This search targets a volume per atom of 20.0 Å³ (within 0.3 Å³) for SiO2 (P3_121), varying the share of Si replaced by Ti. All runs use PBE in the unnamed plane-wave code. Runs can be performed at 0, 33.3, 66.7 and 100 %, but not at any intermediate setting.

Starting at 66.7 %, we obtain 17.9 Å³. The result falls short of the target, and with one point the direction is unclear. At 100 % we obtain 20.1 Å³. This lies within the tolerance, which completes the search. Interpolated between the runs, 20.0 Å³ is reached at roughly 98.5 %.